### Target lattice parameter b for Y3InN4 (Pmmm): search over share of Y replaced by Al

For Y3InN4 (Pmmm), we look for the share of Y replaced by Al at which the lattice parameter b equals 4.267 Å to within 0.030 Å. Each run uses PBEsol in VASP. Calculations can be done at 0, 33.3, 66.7 and 100 % only, which sets the resolution of the answer.

Starting from 33.3 %, the calculation returns 4.755 Å. This is too high, and one run does not show which way to go. A second run at 0 % gives 4.831 Å.

Since the last step moved away from the target, we try 66.7 % on the other side. The result is 4.528 Å. The change was in the right direction but too small. The next run, at 100 %, yields 4.255 Å. This is within the tolerance, so the search stops here.

Table of runs to date, in the order performed:

```
share replaced (%)  b (Å)
33.3                4.755
0                   4.831
66.7                4.528
100                 4.255
```